The target is a band gap of 1.27 eV, within 0.06 eV. There are 11 films that contain phosphorus to choose from. Candidates are calculated one by one, using AM05 in SIESTA 5.4.2.

Earlier calculations give the mean nearest-neighbour distance of each candidate. The table lists them.

| candidate | crystal structure | film | mean nearest-neighbour distance (Å) |
|---|---|---|---|
| InP(110) | – | 8 Å, In at the surface | 2.6259 |
| AlP(10-10) | wurtzite | 16.7 Å | 2.3538 |
| YInP2(110) | – | 8 Å, Y at the surface | 2.6175 |
| CrPdSbP(10-10) | – | 7 Å, P at the surface | 2.4993 |
| GaInP2(110) | – | 8 Å, Ga at the surface | 2.5150 |
| Zn3SbP5(001) | – | 14 Å, Sb at the surface | 2.2647 |
| GaIn4As4P(100) | I-4m2 | 6.3 Å | 2.5787 |
| Cd2Si2AsP3(11-20) | – | 8 Å, As at the surface | 2.3112 |
| Zn3AsP5(001) | – | 14 Å, As at the surface | 2.2478 |
| AlInP2(110) | – | 8 Å, Al at the surface | 2.4894 |
| ZnP2(001) | – | 14 Å, P at the surface | 2.2330 |

Among films that contain phosphorus, a larger mean nearest-neighbour distance mostly goes with a smaller band gap. Earlier results show this. We use it to pick the next candidate.

1. The first calculation is for AlInP2(110). It gives a band gap of 0.00 eV.
2. The value is too low. The next crystal, ZnP2(001), has a smaller mean nearest-neighbour distance: 2.2330 Å. It gives 1.58 eV.
3. The last two results define a straight line. That line meets the target at a mean nearest-neighbour distance near 2.2833 Å. So Zn3SbP5(001) is next, at 2.2647 Å. It yields 1.29 eV.

This is the crystal we were looking for.